# Tuning the work function of Ta (bcc) by thickness of a film with (111) faces

The aim is to find the thickness of a film with (111) faces at which the work function of Ta (bcc) reaches 3.95 eV, within 0.01 eV. This is determined from PBEsol calculations in CP2K 2026.2. Only the following settings can be computed: 4.7, 6.6, 8.5 and 10.4 Å.

The first run, at 10.4 Å, gives 4.06 eV.
The first run used the setting at one end of the range. Its value was too high. Only settings on one side are left, so 8.5 Å is next. It gives 3.97 eV.
Moving further in the same direction to 6.6 Å gives 3.95 eV.
With this result the target of 3.95 eV is met within the tolerance, after three runs in total.